Our goal is to find, among 12 crystals of space group C2/c, a crystal with a density of 6.666 g/cm³, to within 0.200 g/cm³. The density is calculated with LDA in CP2K, one candidate at a time.

Here is the mean atomic mass of each candidate, known before the search starts.

\begin{tabular}{lr}
\hline
candidate & mean atomic mass (u) \\
\hline
CaGeSnO5 & 38.93 \\
Bi2Te3 & 160.15 \\
Sb2Te3 & 125.26 \\
Na3Bi2 & 97.39 \\
NiP2 & 40.21 \\
CO2 & 14.67 \\
Al2Ge2O7 & 28.29 \\
SiC & 20.05 \\
AgS & 69.97 \\
CaTiSiO5 & 24.50 \\
SiGe & 50.36 \\
BiSbN2F2 & 66.12 \\
\hline
\end{tabular}

Earlier results for crystals of space group C2/c show that those with a higher mean atomic mass mostly have a higher density, and we use this to guide the choice.

Our first choice is NiP2, and we get 4.822 g/cm³. This is below the target. The next crystal is AgS, whose mean atomic mass of 69.97 u is higher. It gives 6.402 g/cm³. With the value below the target, Sb2Te3 is tried next for its higher mean atomic mass of 125.26 u. The result is 6.596 g/cm³. This is the one, so we stop the search here.